Search over pressure for a prescribed mean nearest-neighbour distance of Zn3Bi2 (Pn-3m)

We sought the pressure at which the mean nearest-neighbour distance of Zn3Bi2 (Pn-3m) reaches 2.84 Å, within 0.01 Å, using MACE-MPA-0 calculations in MACE. Runs are available at 0, 1.5, 3 and 6 GPa and at no other settings.

At 1.5 GPa, the calculated value is 2.81 Å.

The value obtained so far is too low. Since pressure usually brings the atoms closer together, the next run was made at 0 GPa, which gives 2.84 Å.

This lies within the tolerance, and the search ends here.